**Setting the density of NaAlSi (P4/nmm) by biaxial strain in the (001) plane**

At what biaxial strain in the (001) plane does the density of NaAlSi (P4/nmm) come to 2.145 g/cm³, to within 0.006 g/cm³? I looked for it with PBEsol, run in VASP. Any run would have to use one of -2, -1, 0, +1 and +2 %.

Starting at 0 %, I got 2.110 g/cm³. Right now the value is too low. Since stretching a crystal usually lowers its density, I moved to −1 %. The value there is 2.141 g/cm³. This is close enough to 2.145 g/cm³. The search ends after two runs.